Goal: a formation energy of −0.520 eV/atom, with a tolerance of 0.100 eV/atom. Candidates: 9 crystals that contain lead. Method: PBE in ABINIT 10.8.3, one crystal per run. Already at hand is the mean atomic mass of every candidate:

| candidate | structure | mean atomic mass (u) |
|---|---|---|
| CsPbF3 | cubic perovskite | 79.4 |
| SnPbSeS | R3m | 109.2 |
| SiGe2Pb | P-4m2 | 95.1 |
| MgSnPb4Se5S | Pm | 116.6 |
| Ba3Ti4PbO12 | I4mm | 50.1 |
| Ca2PbO4 | Pbam | 50.2 |
| SiPb3 | R3m | 162.4 |
| MgPbF4 | Pmn2_1 | 51.2 |
| SrZrTiPbO6 | I-4 | 53.0 |

For crystals that contain lead, a higher mean atomic mass has mostly come with a higher formation energy in earlier results, and the choice uses this.

1. MgPbF4 comes first, with a formation energy of −2.783 eV/atom.
2. The last result is below the target, so the search moves to a higher mean atomic mass. SnPbSeS, with 109.2 u, gives −0.487 eV/atom.

That matches −0.520 eV/atom within the tolerance, so this is the crystal.